I tried to identify which of 9 crystals of space group Cm has an effective electron mass matching 0.115 mₑ within 0.020 mₑ. For this I ran r2SCAN calculations in the unnamed plane-wave code, one candidate at a time. All structures were taken from an earlier relaxation with PBE. The table below lists the band gap of each candidate, taken from earlier calculations.

| candidate | band gap (eV) |
|---|---|
| GaAlAs2 | 1.284 |
| Al5Sb2As2P | 1.278 |
| Al2Ga3InN6 | 2.076 |
| Mg3ZnCd2Hg2Se8 | 1.206 |
| Na4SiGeSO5 | 3.328 |
| YScAlInN4 | 2.042 |
| MgHfO3 | 4.163 |
| MgZn3O4 | 1.675 |
| ZrHfGe2O8 | 4.003 |

My choice was guided by a trend in earlier results for crystals of space group Cm: those with a larger band gap mostly also have a larger effective electron mass.

My first calculation was for ZrHfGe2O8, with a result of 0.611 mₑ. Because the result was too high, I looked for a smaller band gap and chose Al2Ga3InN6 at 2.076 eV. I got 0.201 mₑ. Using the last two results for a linear estimate, I expected the target at a band gap of about 1.672 eV. Among the remaining crystals, MgZn3O4 with 1.675 eV was the nearest, and its result was 0.242 mₑ. For MgZn3O4, the value went in the wrong direction, which shows that the band gap alone does not decide the result. I kept on with the search. Since the result was above the target, I moved to a smaller band gap and tried GaAlAs2 (1.284 eV), which gave 0.114 mₑ. So this is the crystal I was searching for, and I stopped at this point.